### Search over biaxial strain in the (0001) plane for a target mean nearest-neighbour distance in Ge2TeSe (R3m)

For Ge2TeSe (R3m), runs with PBEsol in VASP 6.6.1 search for the biaxial strain in the (0001) plane that brings the mean nearest-neighbour distance to 2.719 Å, within 0.002 Å. Sampling is restricted to -3, -2, -1 and 0 %, with nothing in between.

At -1 %, the first run gives 2.734 Å.

So far the result is too high. Because stretching a crystal usually moves its atoms apart, the search turns to -2 %. The run there gives 2.720 Å. This falls within the tolerance, so the search for 2.719 Å ends with two runs.